Using PET-OMat-S in UPET 0.3.1, we calculate the transverse speed of sound of 12 crystals of space group R3 one at a time until one reaches 2.2 km/s, within 0.1 km/s. Each candidate's volume per atom is known from earlier calculations. These values are shown below.

| candidate | volume per atom (Å³) |
|---|---|
| AlFeBi2O6 | 12.14 |
| AlFe2SbO6 | 10.72 |
| Co3NiSi3Ge | 11.37 |
| Ca3SiGe5 | 23.27 |
| TiFe2BiO6 | 12.15 |
| ZrTi2MnO6 | 11.52 |
| Zr3Hf3AlSn | 21.51 |
| Mg2GeSnO6 | 10.72 |
| LaTi2SbO6 | 12.88 |
| GaIn3S6 | 21.84 |
| ScFeBi2O6 | 13.47 |
| MnRu3Ge4 | 14.46 |

Earlier results give a useful pointer here: among crystals of space group R3, those with a larger volume per atom tend, in most cases, to have a lower transverse speed of sound. Starting with LaTi2SbO6, we obtain a transverse speed of sound of 2.8 km/s. Since the value is too high, we move to a crystal with a larger volume per atom, namely MnRu3Ge4 at 14.46 Å³. Its result is 2.7 km/s. Drawing a straight line through the two most recent results, the target corresponds to a volume per atom of roughly 22.36 Å³. Of the candidates left, GaIn3S6 (21.84 Å³) is nearest, and its result is 2.2 km/s. That crystal meets the target within the tolerance, so the search concludes here, having taken three runs.